Protocol: selecting one of the crystals of space group P3m1 by its minimum optical phonon frequency

Aim: a crystal among 13 crystals of space group P3m1 with a minimum optical phonon frequency of 151.1 cm⁻¹, within 2.0 cm⁻¹. Method: LDA in GPAW 26.7.0, one candidate at a time. Before starting, I collect the known bulk modulus of each candidate from earlier calculations in a table.

| candidate | bulk modulus (GPa) |
|---|---|
| Al3AsP2 | 85.12 |
| Al3As2P | 80.45 |
| AlIn2SbAs2 | 58.63 |
| Al6SbAs5 | 71.74 |
| ScAlSe3 | 40.83 |
| Si2Ge2SnC | 97.82 |
| Cd2TeSe | 51.60 |
| AlGaBAs3 | 87.85 |
| GaAlAs2 | 75.99 |
| ZnHgSe2 | 61.72 |
| Be2AsI | 39.33 |
| YScAlN3 | 216.93 |
| GaInAs2 | 66.32 |

For crystals of space group P3m1, earlier results show the bulk modulus and the minimum optical phonon frequency mostly rising together: a higher bulk modulus, a higher minimum optical phonon frequency. I choose the candidates with this in mind.

1. My first calculation is for Al6SbAs5. It gives 39.8 cm⁻¹.
2. Too low. The next candidate has a higher bulk modulus: YScAlN3 (216.93 GPa). The result is 151.0 cm⁻¹.

That matches the target of 151.1 cm⁻¹ within the tolerance, and I stop after two runs.